This search looked for the biaxial strain in the (001) plane that brought the strain normal to the plane of Ba2TaFeO6 (P4/mmm) to 0.853 %, within 0.200 %, using r2SCAN calculations in VASP 6.6.1. Only -1.6, -0.8, +0.8 and +1.6 % were available as settings for the runs.

The starting point was -1.6 %, where the value came out as 1.682 %. At this point the result was too high. It is known that a crystal that is stretched in a plane usually gets thinner across it, so the search moved to +0.8 %. This gave -0.761 %.

A straight line through the last two runs reached the target at about -0.79 %. The nearest available setting was -0.8 %, which gave 0.803 %. This met the target within the tolerance. In all, three runs were made.